Crystals that contain tungsten screened for a wanted volume per atom

Which of 9 crystals that contain tungsten has a volume per atom of 13.896 Å³, within 0.200 Å³? We calculated the volume per atom with PET-OMat-S in UPET 0.3.1, one candidate at a time. The mean atomic mass of each candidate is known and given in the table.

```
candidate         mean atomic mass (u)
Zr2Nb2WC5 (R-3m)                  61.2
WMoN3F3 (Cm)                      47.4
TaV2W (Heusler)                  116.7
TcWO6 (P4/mmm)                    47.1
TiWSi2O8 (Imm2)                   34.7
W2Si3Ge (Amm2)                    87.4
ZrWMoC2 (R3m)                     79.0
Ti4WC5 (R-3m)                     43.5
PtIrWMo (Pmm2)                   166.8
```

For crystals that contain tungsten, earlier results show that the volume per atom is mostly larger where the mean atomic mass is higher. The search made use of this.

The first candidate is TaV2W. Its volume per atom is 15.245 Å³. The value is too high. The next candidate, W2Si3Ge, has a lower mean atomic mass of 87.4 u and gives 14.084 Å³. This is the crystal that was sought.